Search over biaxial strain in the (010) plane for a chosen volume per atom of MgGeO3 (Cmcm)

Search over biaxial strain in the (010) plane for MgGeO3 (Cmcm): the volume per atom should come to 8.73 Å³ within 0.03 Å³. Calculations: PET-MAD-S 1.6+D3(BJ), UPET 0.3.1. The available settings are -2, -1, 0, +1 and +2 %, and no runs can be made at other values.

Initial setting 0 % gives 9.02 Å³. The value so far is too high. Since stretching a crystal usually gives it more volume, the next setting is -2 %, which gives 8.73 Å³. That is near enough to 8.73 Å³, so the search ends after two runs.